This search looks for the share of Li replaced by Na that gives Li2S (antifluorite) a volume per atom of 22.542 Å³. The tolerance is 0.400 Å³. Each run uses PET-OMat-S in UPET. Settings are fixed in advance. They are 0, 16.7, 50, 83.3 and 100 %, and runs are possible at these only.

At 0 %, the first calculation gives 15.410 Å³.

Run one sat at the edge of the available settings. It came out too low. The remaining candidates all lie on one side. Next is 50 %. Its value is 19.865 Å³.

A straight line through the last two runs reaches the target at about 80 %. The nearest available setting is 83.3 %. It gives 22.352 Å³.

That is close enough to 22.542 Å³. No further runs are needed.